Finding the pressure that gives InAgS2 (R-3m) a chosen mean nearest-neighbour distance

Suppose we want the mean nearest-neighbour distance of InAgS2 (R-3m) to be 2.5772 Å, within 0.0090 Å. At which pressure does this happen? We find out through calculations with PBEsol, run in the unnamed plane-wave code. Only 0, 4, 8 and 16 GPa are available as settings for the runs, and any answer must be chosen from among them.

We begin with a first run at 0 GPa, which gives 2.6608 Å.

Since the result so far is too high and since pressure usually brings the atoms closer together, the sensible next step is 4 GPa. Running it gives 2.6275 Å.

From a linear estimate based on the latest two runs, the target should be reached at about 10.0 GPa. We choose 8 GPa as the nearest setting and obtain 2.6000 Å.

We moved the right way, but the target has not been reached yet. The next run, further on at 16 GPa, gives 2.5552 Å.

The search stops at this point because the target 2.5772 Å falls between the results of the neighbouring settings 8 GPa and 16 GPa, and both lie outside the tolerance. The closer one is 16 GPa, giving 2.5552 Å. Interpolating along a straight line between the two results places the target at about 12.1 GPa.